We searched 10 crystals of space group Fm-3m for one with a maximum atomic spin moment of 3.062 μB, within 0.100 μB. Each candidate was calculated in turn with WC in SIESTA 5.4.2. We took the structures from earlier relaxations with PBEsol. Earlier calculations give the density of states near the Fermi level of every candidate. These values are listed below.

```
candidate  DOS within 0.2 eV of the Fermi level (states/eV per atom)
Sr2CrWO6                                                        0.15
FeNi6Pt                                                         1.12
La2AlFeO6                                                       0.63
Rb2OsBr6                                                        0.55
CoNi6Pt                                                         1.51
CuWPb2O6                                                        0.39
Sr2CuWO6                                                        0.37
K2MoCl6                                                         0.54
Fe3Si                                                           0.72
MnNi6Pt                                                         1.15
```

We guided the choice by a trend seen in earlier results for crystals of space group Fm-3m. Those with a higher density of states near the Fermi level mostly show a larger maximum atomic spin moment.

The first calculation, for K2MoCl6, gives 1.563 μB. The result falls short of the target. FeNi6Pt, with its higher density of states near the Fermi level of 1.12 states/eV per atom, gives 3.046 μB. It is therefore the crystal we were looking for. The search took two runs.